Question: at what biaxial strain in the (100) plane does the band gap of KLaSn2O6 (P4/mmm) reach 1.71 eV, within 0.03 eV? I answered this with PBEsol calculations in VASP. The setting can only take the values -1.6, -0.8, 0, +0.8 and +1.6 %.

I began at +1.6 % and got 1.18 eV. Too low at the extreme setting means the remaining settings are all on one side. The next run uses +0.8 % and returns 1.32 eV. A straight line through the last two runs hits the target at about −1.43 %. The nearest available setting is −1.6 %, which gives 1.71 eV. Within tolerance. The answer is −1.6 %, with 1.71 eV (three runs in total).